## Density of Si4GeSn (I-4m2) as a function of biaxial strain in the (001) plane

The search determines the biaxial strain in the (001) plane at which the density of Si4GeSn (I-4m2) reaches 3.496 g/cm³ to within 0.006 g/cm³, using GFN1-xTB calculations in tblite. The computed data cover only the settings 0, +1.5, +3 and +4.5 %.

Run one, at 0 %, gives 3.534 g/cm³. It is known that stretching a crystal usually lowers its density. As the value obtained so far is too high, +3 % is chosen next and yields 3.454 g/cm³. A straight line through the last two runs reaches the target at about +1.4 %, and the nearest available setting, +1.5 %, gives 3.492 g/cm³. This is within the tolerance of the target, and the search ends.

The runs are tabulated below in order of execution.

```
strain (%)  density (g/cm³)
0                     3.534
3                     3.454
1.5                   3.492
```